I wanted to find the pressure at which TiWC (P3m1) has a Fermi velocity of 2.245 ×10⁵ m/s, give or take 0.005 ×10⁵ m/s, and used PBE in GPAW to get there. For this I'm restricted to runs at 0, 2.5, 5 and 10 GPa.

At 5 GPa the first calculation gives 2.201 ×10⁵ m/s.

That is too low, and one run doesn't tell me which way to go, so I made a second run at 0 GPa. It gives 2.153 ×10⁵ m/s.

A linear estimate from the last two runs gives roughly 9.6 GPa, so the next run was at 10 GPa, the closest I can do, with 2.246 ×10⁵ m/s.

That falls inside the tolerance, and the search took three runs in total.